For Cu6SbAsS8 (Pm), we search for the biaxial strain in the (100) plane that yields an in-plane stress of 2.93 GPa, allowing a deviation of 0.30 GPa. Each trial is a calculation with PBE in VASP. Runs can be made at -2.4, -1.2, +1.2 and +2.4 %, but not at values in between or beyond these.

The first run, at −1.2 %, gives −1.72 GPa. The result up to this point is too low. It is known that more stretching needs more tensile stress, so the setting has to be shifted accordingly, and with +2.4 % the calculation gives 3.05 GPa. This lies within the tolerance of the target, so the search ends here. The runs, interpolated, put the setting for exactly 2.93 GPa at approximately +2.31 %.